To find a crystal with a work function of 4.613 eV (tolerance 0.040 eV) among 10 films that contain silicon, we calculated candidates individually with PBE in Quantum ESPRESSO 7.5. Values of the mean nearest-neighbour distance from earlier calculations are available for all candidates and are collected in the table below.

```
candidate	crystal structure	film	mean nearest-neighbour distance (Å)
TiSiGe(010)	Imm2	7.0 Å	2.6553
W3SiGe5(010)	Fmm2	21.2 Å	2.6217
Zr2SiPb(100)	Pmn2_1	6.0 Å	2.7886
ScZr3Si4(100)	Imm2	5.7 Å	2.5626
MnIrSi(010)	Pnma	3.9 Å	2.4454
ZrTiSi4(001)	–	9 Å, Zr at the surface	2.5643
NiSi(100)	Pnma	13.0 Å	2.2875
CoAuSi2(100)	Pmn2_1	7.0 Å	2.2925
SrZnPdSi2(100)	I-4m2	6.4 Å	2.5850
Co2NiSi6(101)	I4/mmm	3.7 Å	2.3044
```

Among films that contain silicon, a larger mean nearest-neighbour distance has mostly gone with a smaller work function in earlier results. The search was guided by this relation.

The first candidate, NiSi(100), gives a work function of 4.857 eV.

Next, Co2NiSi6(101) was chosen for its larger mean nearest-neighbour distance of 2.3044 Å, since the previous value was too high. It yields 4.801 eV.

Being too high, the value calls for a larger mean nearest-neighbour distance. For MnIrSi(010), with 2.4454 Å, the result is 4.633 eV.

No other candidates were needed, because this crystal meets the target of 4.613 eV within the tolerance.